This section describes a search among 17 films with (001) faces for an electron affinity of 4.79 eV, within a tolerance of 0.10 eV. Each candidate was calculated in turn with HSE06 as implemented in VASP. All structures were taken from an earlier relaxation with PBEsol. Earlier calculations give the band gap of every candidate. These values are collected in the table below.

```
candidate       crystal structure                     film  band gap (eV)
PbF2(001)                       –   8 Å, Pb at the surface            5.7
Sc2SnO5(001)                    –   10 Å, O at the surface            4.8
KCl(001)                rock salt                   15.6 Å            6.2
La2O3(001)                  P-3m1                    6.0 Å            5.2
Os3Te2Se4(001)                  –   9 Å, Te at the surface            0.8
Ta2O5(001)                   C2/c                    8.0 Å            4.4
PtSnS(001)                  P2_13                    6.1 Å            1.4
Ti3SO5(001)                     –   14 Å, S at the surface            3.1
NaAgCl2(001)                    –  11 Å, Na at the surface            3.3
Hf3S2O4(001)                    –    8 Å, S at the surface            2.6
SnSe(001)               rock salt                    8.9 Å            0.5
Ge2SnO6(001)                 C2/c                   10.6 Å            2.8
MgO(001)                        –  10 Å, Mg at the surface            5.0
ZrO2(001)                       –    8 Å, O at the surface            5.5
NiWO4(001)                   P2/c                    7.4 Å            3.2
Mg3Ge2O5(001)                   –  10 Å, Ge at the surface            2.7
TaCuS3(001)                  Pnma                   11.7 Å            1.2
```

The choice is guided by earlier results for films with (001) faces: those with a larger band gap mostly have a smaller electron affinity.

1. For the first candidate, Ge2SnO6(001), the calculation yields an electron affinity of 5.66 eV.
2. Too high a value calls for a larger band gap. The next candidate is NaAgCl2(001), at 3.3 eV, and it gives 2.38 eV.
3. This is below the target, so we turned to Ti3SO5(001), whose band gap of 3.1 eV is smaller. Its result is 4.73 eV.

The target of 4.79 eV is met by Ti3SO5(001), with 4.73 eV. The search needed three runs.